Finding one of the films with (11-20) faces with the wanted surface energy

We have been working through 13 films with (11-20) faces to find one with a surface energy of 1.9 J/m², within 0.1 J/m², by calculating the surface energy of each candidate in turn with PBEsol in VASP. Previous calculations provide the mean nearest-neighbour distance for all candidates, which are summarised in the table that follows.

```
candidate,crystal structure,film,mean nearest-neighbour distance (Å)
Al4C3(11-20),R-3m,8.3 Å,1.959
InNi3Bi(11-20),P-6m2,4.3 Å,2.497
MgZn2HgS4(11-20),P3m1,5.9 Å,2.331
CaAlCuSb2(11-20),P3m1,6.6 Å,2.687
RbBa2PCl2(11-20),P-6m2,8.9 Å,3.064
MgBeO2(11-20),P3m1,10.5 Å,1.680
CuAgBr2(11-20),R3m,8.1 Å,2.453
ZnCuTe2(11-20),P3m1,4.1 Å,2.465
YTlS2(11-20),R-3m,4.0 Å,2.675
LiAlO2(11-20),R-3m,5.6 Å,1.847
ZnCdNF(11-20),P3m1,8.5 Å,2.039
GaAlN2(11-20),P3m1,6.3 Å,1.843
Ca2SbCl(11-20),P3m1,4.6 Å,2.788
```

The selection was guided by the trend seen earlier for films with (11-20) faces, in which a larger mean nearest-neighbour distance mostly comes with a lower surface energy.

The first candidate was ZnCuTe2(11-20), whose surface energy came out as 0.4 J/m².

Since the value lay below the target, the next candidate was GaAlN2(11-20), which has a smaller mean nearest-neighbour distance of 1.843 Å, and its calculation returned 2.1 J/m².

A linear estimate from the latest two points places the target at a mean nearest-neighbour distance of about 1.916 Å, and Al4C3(11-20), whose mean nearest-neighbour distance of 1.959 Å is closest among those left, gave 2.0 J/m².

With this result the sought crystal had been found, and no further candidates were examined.